**Searching single layers for a target effective hole mass**

This section searches 14 single layers for an effective hole mass of 0.26 mₑ within 0.02 mₑ. Each candidate is calculated in turn with PBEsol in CP2K. For each candidate, the band gap is already known from earlier calculations:

| candidate | band gap (eV) |
|---|---|
| Mo3Se2S4 | 1.7 |
| W3TeS5 | 1.7 |
| Sn2BiPCl2 | 0.3 |
| Sn3Se2S4 | 0.9 |
| GaS | 2.5 |
| WMoSeS3 | 1.8 |
| BiSbTe3 | 0.8 |
| PtSnSe4 | 0.8 |
| WMoSe2S2 | 1.7 |
| Pt2Sn2Se7S | 0.8 |
| Sn2PNCl2 | 0.7 |
| BiSbS3 | 0.7 |
| Pt2Sn2Se5S3 | 0.8 |
| WMoSe3S | 1.6 |

Earlier results for single layers show that those with a larger band gap mostly have a larger effective hole mass. This guides the choice of candidates.

The search starts at Pt2Sn2Se7S, whose effective hole mass is 0.42 mₑ.

To bring the result down, we take a crystal with a smaller band gap, namely Sn2PNCl2 at 0.7 eV. Its result is 0.27 mₑ.

This crystal is the one the search looks for, so it ends here.